The goal is to find which of 10 crystals that contain gallium has a maximum zone-centre phonon frequency without LO shift of 523.7 cm⁻¹, within 20.0 cm⁻¹. The maximum zone-centre phonon frequency without LO shift is calculated with SevenNet-0 in SevenNet, one candidate at a time. Earlier calculations give the volume per atom for every candidate. We collect them in the following table.

```
candidate,structure,volume per atom (Å³)
AlGaIn2Se6,R3,24.2
AlGa3S6,Cm,19.6
Sc2GaInO6,R3,11.8
AlGaInN3,I4mm,11.3
YGaN2,P-4m2,15.2
GaInB2N4,Cm,9.5
NaGaInCuO4,P3m1,13.5
AlGaS3,C2/m,19.3
Sc2GaBiO6,Cm,12.2
GaPt2Sb,Pmn2_1,18.4
```

The choice of candidate follows earlier results. For crystals that contain gallium, the maximum zone-centre phonon frequency without LO shift mostly falls as the volume per atom rises.

I started with NaGaInCuO4. The calculation gives 692.5 cm⁻¹.

This is too high. The next choice is GaPt2Sb, which has a larger volume per atom of 18.4 Å³. Its result is 185.4 cm⁻¹.

The last two results define a straight line. On this line, the target lies at a volume per atom of about 15.1 Å³. The next candidate is YGaN2, with 15.2 Å³. It gives 510.1 cm⁻¹.

The result lies within the tolerance. This crystal is the answer, found after three runs.